Using r2SCAN in the unnamed plane-wave code, the Young's modulus is calculated candidate by candidate until one of the 8 crystals of space group P4_2/mmc comes within 10.0 GPa of 93.3 GPa.

Each candidate's volume per atom comes from earlier calculations and is shown in the following table.

\begin{tabular}{lr}
\hline
candidate & volume per atom (Å³) \\
\hline
NiO & 9.6 \\
TaW3 & 16.6 \\
PdSe & 21.9 \\
NiSe & 18.5 \\
ReW3 & 15.8 \\
PtSe & 21.6 \\
CuO & 10.7 \\
SnSe & 30.2 \\
\hline
\end{tabular}

For crystals of space group P4_2/mmc, earlier results suggest that the Young's modulus is mostly lower where the volume per atom is larger. Candidates are chosen with this in mind.

The search begins with PdSe, which gives 39.2 GPa.

That is too low, so a crystal with a smaller volume per atom comes next: NiSe, with 18.5 Å³. It gives 46.9 GPa.

The result falls short of the target. Moving to a smaller volume per atom, the next candidate is ReW3 (15.8 Å³), which gives 367.3 GPa.

The last two results, joined by a straight line, point to a volume per atom near 18.1 Å³. Next is TaW3, whose volume per atom of 16.6 Å³ is the closest remaining. The result is 292.4 GPa.

No crystal was found. The search rule, together with the values computed so far, places the wanted volume per atom between 16.6 Å³ and 18.5 Å³. None of the candidates not yet computed lies in this window. For reference, the nearest result was that of NiSe: 46.9 GPa.